At which biaxial strain in the (001) plane does the density of Zn2SeS (P-4m2) reach 4.889 g/cm³, within 0.006 g/cm³? We answered this with calculations using PBEsol in GPAW. Calculations are available only at -1, 0, +1 and +2 %, so the answer is limited to these settings.

At 0 %, the starting point, the result is 4.847 g/cm³. It is known that stretching a crystal usually lowers its density. As the value so far is too low, the search turned to -1 %, where the result was 4.888 g/cm³. With this the target of 4.889 g/cm³ is met within the tolerance, and the search is complete.